Finding the biaxial strain in the (10-10) plane that gives CdS (wurtzite) a wanted mean nearest-neighbour distance

At which biaxial strain in the (10-10) plane does the mean nearest-neighbour distance of CdS (wurtzite) reach 2.511 Å, within 0.001 Å? This is answered with PBEsol calculations in GPAW 26.7.0. The calculations are limited to -1, 0, +1 and +2 %, and no other settings are possible.

We start at 0 % and obtain 2.518 Å.

So far the result is too high. From physics we know that stretching a crystal usually moves its atoms apart. Following that, the next run is at -1 %, which gives 2.511 Å.

The result falls within the tolerance. No further runs are needed.